The question now is at which strain along [001] under uniaxial stress the uniaxial stress of Sr2ZrRuO6 (I4/m) reaches 2.067 GPa, to within 0.500 GPa. I answer it with MACE-MPA-0 calculations in MACE. For this question I work with the settings -2, -1, +1 and +2 % only, because those are the ones at which a run can be done.

I begin at +2 %, which gives 4.290 GPa.
The value so far is too high. Since more stretching needs more tensile stress, I move to -1 %, which gives -2.376 GPa.
From a straight line through the two latest points I estimate about +1.0 %. So I run at +1 %, the nearest setting available, and find 2.218 GPa.
This is near enough to 2.067 GPa, and the search is finished.